Of 13 crystals of space group Cmmm, one with a formation energy of -2.55 eV/atom, within 0.10 eV/atom, is sought. Each candidate is calculated in turn with MACE-MPA-0 in MACE. The table lists the mean nearest-neighbour distance of each candidate as obtained in earlier calculations.

| candidate | mean nearest-neighbour distance (Å) |
|---|---|
| Fe14CoNi | 2.48 |
| PtIrO4 | 1.99 |
| TaW | 2.79 |
| Ba3Zr2HfO9 | 2.28 |
| Co5W2Mo | 2.55 |
| Cr2AlB2 | 2.03 |
| BaCaAl4Ga4 | 2.78 |
| NbSiO4 | 1.84 |
| HfSn3Se8 | 2.77 |
| BaSrAl8 | 2.84 |
| V2ZnAl5 | 2.60 |
| Co2NiRu | 2.56 |
| ZrHfCo4Ge4 | 2.43 |

Trend for crystals of space group Cmmm from earlier results: larger mean nearest-neighbour distance, mostly higher formation energy. The candidates are chosen accordingly.

1. Starting with PtIrO4, the formation energy comes out as -0.77 eV/atom.
2. Above the target, so the choice moves to a smaller mean nearest-neighbour distance. NbSiO4 (1.84 Å) gives -2.60 eV/atom.

The result matches the target -2.55 eV/atom, so this is the crystal looked for. The search stops after two runs.